The volume per atom of SiGe2Sn (P-4m2) should come to 25.4 Å³, within 0.1 Å³. I searched for the biaxial strain in the (100) plane that does this, using PBE in VASP. We can only run it at -0.75, 0, +0.75 and +1.5 %.

At 0 %, the result was 25.6 Å³. The value so far is too high. We know that stretching a crystal usually gives it more volume. So I tried -0.75 % next. It gives 25.4 Å³. This lies within the tolerance of the target. The search took two runs.